### Finding the share of In replaced by Al that gives In3AsP2 (Cm) a target band gap

This search asks at which share of In replaced by Al the band gap of In3AsP2 (Cm) reaches 1.929 eV, within 0.070 eV. HSE06 calculations in VASP answer it. The calculations start from structures already relaxed with PBEsol. Runs exist only at the following settings: 0, 33.3, 50, 83.3 and 100 %.

Starting at 100 %, the calculation gives 2.534 eV.

A value that is too high at the outermost setting leaves only one direction open. The search therefore tries 50 % next and obtains 2.120 eV.

A linear estimate from the last two runs puts the target near 27 %. We run at 33.3 %, the closest setting available, and obtain 1.905 eV.

This lies within the tolerance, so the search stops.

All runs mentioned above appear in the table below, from first to last.

| share replaced (%) | band gap (eV) |
|---|---|
| 100 | 2.534 |
| 50 | 2.120 |
| 33.3 | 1.905 |